This search aims to find the biaxial strain in the (001) plane at which Ba2SrTi3O9 (Cmmm) attains an in-plane stress of 9.82 GPa, to within 1.00 GPa, using PBEsol calculations in Quantum ESPRESSO. Only the settings -3, -1.5, +1.5 and +3 % were available for the calculations, and any answer must be drawn from them.

The first run, at -1.5 %, gives -5.88 GPa. The value so far was too low. Because more stretching needs more tensile stress, the next run used +3 %, which gave 9.28 GPa. This meets the target of 9.82 GPa within the tolerance, and the search stops.